Finding the biaxial strain in the (001) plane that gives MgZnCd2O4 (Pm) the wanted volume per atom

Question: which biaxial strain in the (001) plane brings the volume per atom of MgZnCd2O4 (Pm) to 13.924 Å³, within 0.020 Å³? We use PBEsol calculations in VASP 6.6.1 to find out. The available settings are 0, +1.2, +2.4 and +3.6 %. No other values can be used.

At 0 %, the first run gives 13.778 Å³. So far the result is too low. We use a known fact here: stretching a crystal usually gives it more volume. This points to +2.4 %, which gives 14.060 Å³. A linear estimate from the last two runs gives about +1.2 %. The nearest setting available is +1.2 %. There we get 13.921 Å³. This is close enough to 13.924 Å³. We stop after three runs.